# A target volume per atom sought within crystals that contain germanium

The question addressed here is which of 9 crystals that contain germanium reaches a volume per atom of 20.0 Å³, with a tolerance of 0.7 Å³. It is answered by calculating the volume per atom with r2SCAN+rVV10 in VASP 6.6.1, candidate by candidate.

The following table lists the candidates together with their mean atomic mass, which is already known.

| candidate | structure | mean atomic mass (u) |
|---|---|---|
| GeSnPb2 | P-4m2 | 151 |
| Zn3GeO4 | R3m | 42 |
| Si7GeC8 | P3m1 | 23 |
| Si2GeC | P-6m2 | 35 |
| ZnGeO2 | P4mm | 43 |
| GeSiC2 | P-4m2 | 31 |
| CaZnGeSb2 | P-6m2 | 84 |
| Ge3Sn3N8 | R3 | 49 |
| Ge4Se3S | Cc | 70 |

For crystals that contain germanium, previous results show a tendency for the volume per atom to be larger where the mean atomic mass is higher. This is used to guide the search.

The search begins with GeSiC2, for which the calculated volume per atom is 11.0 Å³. With the value too low, CaZnGeSb2 is chosen next for its higher mean atomic mass of 84 u. The calculation returns 28.5 Å³. Linear estimation from the two latest results points to a mean atomic mass near 58 u. The remaining candidate closest to this is Ge3Sn3N8 (49 u), for which the result is 13.0 Å³. A straight line through the last two results puts the target at a mean atomic mass of about 65 u. Among the remaining candidates, Ge4Se3S comes nearest, with 70 u, and it gives 22.9 Å³. After four runs, the search is closed without a result. The rule used to select candidates, taken together with the values already computed, places the required mean atomic mass between 49 u and 70 u. No untried candidate lies in this range. Of the crystals examined, Ge4Se3S came nearest, with 22.9 Å³.